Which pressure gives ZrWSnSe6 (P3m1) a density of 7.53 g/cm³, within 0.04 g/cm³? We address this with rev-vdW-DF2 calculations in Quantum ESPRESSO. Calculations are available only at 0, 2, 4 and 6 GPa.

The initial setting is 0 GPa. It yields 6.68 g/cm³. The result to date is too low. The next step follows from the fact that pressure raises the density. Setting 4 GPa gives 7.32 g/cm³. The last two runs define a straight line. This line meets the target at about 5.3 GPa. We use 6 GPa, the nearest available setting, and obtain 7.55 g/cm³. The target, 7.53 g/cm³, is thus met within the tolerance. In total the search took three runs.